Target volume per atom of Ga5InN6 (Cm): scan over share of Ga replaced by Al

The aim was to find the share of Ga replaced by Al at which the volume per atom of Ga5InN6 (Cm) reached 11.199 Å³, within 0.040 Å³. This was answered with PBEsol calculations in the unnamed plane-wave code. Runs were possible only at the following settings: 0, 20, 60, 80 and 100 %.

The search began at 20 %, which gave 11.850 Å³. The result exceeded the target, but a single run gave no direction. A second run at 80 % gave 11.361 Å³. A linear estimate from the last two runs put the target at about 100 %. The run was made at 100 %, the nearest available, and gave 11.214 Å³. The result fell within the tolerance, and no further runs were needed.

The runs were made in the following order.

| share replaced (%) | volume per atom (Å³) |
|---|---|
| 20 | 11.850 |
| 80 | 11.361 |
| 100 | 11.214 |